## How the biaxial strain in its plane changes the electron affinity of Ge2SeS (single layer)

Our task concerns Ge2SeS (single layer). We look for the biaxial strain in its plane at which its electron affinity is 3.382 eV, within 0.020 eV. The calculations use r2SCAN+rVV10 and run in VASP. Keep in mind how the structures were prepared. They were relaxed earlier with PBEsol. Keep in mind that only a few settings are available. They are 0, +1, +2 and +4 %.

Let us start with 0 %. The result is 3.203 eV. A result that is too low at the outermost setting leaves only one direction open. The subsequent run therefore used +1 %, for which the value was 3.290 eV. Let us use a straight line through the last two results. It suggests about +2.1 %. The closest setting we can run is +2 %. The result there is 3.384 eV. This is within the tolerance. So the search stops here.